## Search among films that contain vanadium for a given density of states near the Fermi level

The question is which of 12 films that contain vanadium has a density of states near the Fermi level of 0.38 states/eV per atom, within 0.03 states/eV per atom. The density of states near the Fermi level is calculated for one candidate at a time with PBEsol in the unnamed plane-wave code.

The table below lists the mean nearest-neighbour distance for each candidate, taken from earlier calculations.

| candidate | crystal structure | film | mean nearest-neighbour distance (Å) |
|---|---|---|---|
| VO2(110) | rutile | 9.6 Å | 1.84 |
| VCo2WSi2(010) | Pmc2_1 | 20.4 Å | 2.32 |
| Ti2VCN2(11-20) | P3m1 | 5.9 Å | 1.96 |
| VIr3(111) | Cu3Au type | 4.4 Å | 2.49 |
| TiVC2(110) | P4/mmm | 12.6 Å | 2.05 |
| VNi4Si2Ge(100) | – | 9 Å, V at the surface | 2.32 |
| V2Ru3Ge2(11-20) | R3m | 6.2 Å | 2.46 |
| V4SeO7(110) | – | 13 Å, Se at the surface | 1.91 |
| Zr2Ti3V10C10(11-20) | – | 7 Å, Zr at the surface | 1.97 |
| Nb2V2CN3(100) | Imm2 | 5.7 Å | 2.00 |
| Nb5V2(100) | C2/m | 4.6 Å | 2.45 |
| V8Au(110) | I4/mmm | 18.8 Å | 2.53 |

In earlier results for films that contain vanadium, the density of states near the Fermi level is mostly higher where the mean nearest-neighbour distance is larger. This is used to choose the next candidate.

For V2Ru3Ge2(11-20), the first candidate, the density of states near the Fermi level comes out as 0.84 states/eV per atom.

Too high. Next comes TiVC2(110), whose mean nearest-neighbour distance is smaller, at 2.05 Å, and its result is 0.35 states/eV per atom.

Thus the crystal being looked for is found after two runs.